The task is to find a crystal with an electron affinity of 2.463 eV, within 0.200 eV. There are 14 films that contain hafnium to choose from. We calculate them one by one with LDA in Quantum ESPRESSO 7.5.

The band gap of every candidate is known from earlier calculations. Here they are.

| candidate | crystal structure | film | band gap (eV) |
|---|---|---|---|
| Zr2HfS6(11-20) | P-3m1 | 9.3 Å | 0.416 |
| Zr2Hf3O10(100) | – | 9 Å, Zr at the surface | 2.995 |
| Li2HfO3(100) | C2/m | 14.0 Å | 4.161 |
| Hf3Sn2O10(100) | – | 9 Å, Sn at the surface | 0.476 |
| ZrHfO4(010) | Pc | 15.0 Å | 3.539 |
| HfTiO4(100) | P-42_1m | 4.7 Å | 3.712 |
| CaHfO2F2(11-20) | R3m | 3.7 Å | 4.649 |
| HfO2(100) | P4_2/nmc | 3.5 Å | 3.911 |
| HfSiO4(010) | Cmmm | 12.9 Å | 1.596 |
| ZrHfNi2Sn2(11-20) | R3m | 4.2 Å | 0.297 |
| Hf3Ti2O10(100) | – | 9 Å, Ti at the surface | 1.547 |
| Hf3TiO8(001) | Immm | 10.0 Å | 1.556 |
| Sr2HfTiO6(100) | I4/m | 11.1 Å | 3.099 |
| HfSnO4(100) | Cmmm | 10.1 Å | 1.143 |

Among films that contain hafnium, a larger band gap mostly goes with a smaller electron affinity. Earlier results show this. It guides our choice.

We start with Hf3Sn2O10(100). The result is 5.250 eV. This lies above the target. So we move to a larger band gap. ZrHfO4(010) has 3.539 eV and gives 3.848 eV. The value is above the target. Next comes CaHfO2F2(11-20), whose band gap is larger at 4.649 eV. The result is 1.872 eV. The straight line through the last two results reaches the target at a band gap of about 4.317 eV, and Li2HfO3(100) (4.161 eV) is closest among those left. It gives 2.120 eV. A linear estimate through the two most recent results gives a band gap of about 3.486 eV. Of the candidates still available, HfTiO4(100) lies nearest at 3.712 eV, and its result is 4.394 eV. Linear estimate puts the band gap at about 4.093 eV, so HfO2(100) (3.911 eV) is next. It gives 2.463 eV. The result is close enough to 2.463 eV, and the search stops here.